The task is to find, among 10 films that contain gallium, a crystal whose surface energy is 0.46 J/m² to within 0.02 J/m². Each candidate is calculated in turn with PBEsol, using VASP 6.6.1. For every candidate the mean nearest-neighbour distance is known from earlier calculations, and the table below summarises these values.

| candidate | crystal structure | film | mean nearest-neighbour distance (Å) |
|---|---|---|---|
| GaIn2Sb3(010) | Imm2 | 13.5 Å | 2.7162 |
| GaInSbP(11-20) | R3m | 8.5 Å | 2.4606 |
| Ga3In2As4P(100) | I-4m2 | 6.1 Å | 2.4878 |
| AlGa2AsP2(100) | I-4m2 | 3.9 Å | 2.3117 |
| AlGa5N6(10-10) | P31m | 4.8 Å | 1.8595 |
| MgAlGaO4(11-20) | R3m | 7.9 Å | 1.8940 |
| GaIn3P4(010) | Cm | 6.1 Å | 2.4368 |
| AlGaInP3(11-20) | P3m1 | 7.9 Å | 2.3663 |
| Ga2In3AsP4(010) | Imm2 | 6.1 Å | 2.4540 |
| AlGa3AsP3(11-20) | R3m | 5.8 Å | 2.3513 |

For films that contain gallium, earlier results suggest that a larger mean nearest-neighbour distance mostly goes with a lower surface energy. This trend helps us decide which candidate to try next.

The first candidate is GaIn3P4(010), and the calculation gives 0.67 J/m². Because the value is above the target, we look for a larger mean nearest-neighbour distance and take Ga3In2As4P(100) (2.4878 Å). Its result is 0.69 J/m². Contrary to the rule of thumb, Ga3In2As4P(100) takes us further from the target. Clearly the mean nearest-neighbour distance does not decide everything, and the search goes on. Because the value is above the target, we look for a larger mean nearest-neighbour distance and take GaIn2Sb3(010) (2.7162 Å). Its result is 0.47 J/m². This is the crystal we wanted, found after three runs.